This part of the report searches 11 crystals of space group I-4 that contain oxygen for one with a static permittivity of 15.1, within 0.8, and the static permittivity of each candidate is calculated in turn with PBEsol in VASP. From earlier calculations, the band gap is available for every candidate, as shown in the following table.

```
candidate,band gap (eV)
BaSrMo2O8,3.831
LiSnBO4,2.795
CdSO4,3.653
GaNO4,4.240
BAsO4,4.380
LiGeBO4,4.628
SrW2PbO8,3.409
ScHf2TaO8,3.701
ZrTiGe2O8,2.679
Ba2WTeO8,3.006
YTaSi2O8,3.422
```

For crystals of space group I-4 that contain oxygen, earlier results indicate that a larger band gap usually goes together with a lower static permittivity. This helped in deciding which candidate to try. The first calculation was done for BaSrMo2O8, and the result is 10.1. As this is too low, a crystal with a smaller band gap was needed, so CdSO4 (band gap of 3.653 eV) came next and gave 5.4. Against the rule of thumb, CdSO4 moved the result further from the target, which shows that the band gap alone does not decide the outcome, and the search goes on. Because the last result is too low, SrW2PbO8 was taken next, as its band gap of 3.409 eV is smaller, and the calculation gives 15.4. This meets the target of 15.1 within the tolerance, so the search ends with this crystal after three runs.